Task: find the biaxial strain in the (0001) plane at which the maximum zone-centre phonon frequency without LO shift of TiSiC2 (P3m1) reaches 718.04 cm⁻¹, within 2.00 cm⁻¹. Calculations with PBE in Quantum ESPRESSO 7.5. Runs are available only at -2, -1, 0, +1 and +2 %.

The first calculation, at +2 %, gives 702.98 cm⁻¹. Result of the first run is below the target. That run already sat at the limit of the range, so the search can only move one way. 0 % gives 716.88 cm⁻¹. That meets the tolerance. No further runs needed.